Goal: a lattice thermal conductivity at 300 K of 21.7 W/(m K), with a tolerance of 0.7 W/(m K). Candidates: 9 crystals that contain oxygen. Method: PBEsol in Quantum ESPRESSO, one crystal per run.

Candidates and their transverse speed of sound, from earlier calculations:

\begin{tabular}{lrr}
\hline
candidate & structure & transverse speed of sound (km/s) \\
\hline
Mg3ZnO4 & P4/mmm & 5.0 \\
NbAlO4 & I-4m2 & 3.9 \\
KTlO2 & R-3m & 2.1 \\
GeO2 & I4\_1/amd & 4.0 \\
CdAl2O4 & spinel & 3.6 \\
ZnO & rock salt & 3.2 \\
Mg3ZnO4 & Pm-3m & 5.0 \\
CaGeO3 & R-3c & 3.0 \\
CaLi2SiO4 & I-42m & 4.3 \\
\hline
\end{tabular}

In earlier results on crystals that contain oxygen, transverse speeds of sound and lattice thermal conductivities at 300 K mostly rise together: a higher transverse speed of sound, a higher lattice thermal conductivity at 300 K. That guides the choice.

To begin, KTlO2 was calculated. It gives 4.5 W/(m K). Too low. A crystal with a higher transverse speed of sound comes next: NbAlO4, at 3.9 km/s. It gives 14.1 W/(m K). To bring the value up, the next candidate has a higher transverse speed of sound: Mg3ZnO4 (Pm-3m) (5.0 km/s). It returns 21.3 W/(m K). Done in three runs: this crystal is the one that was looked for.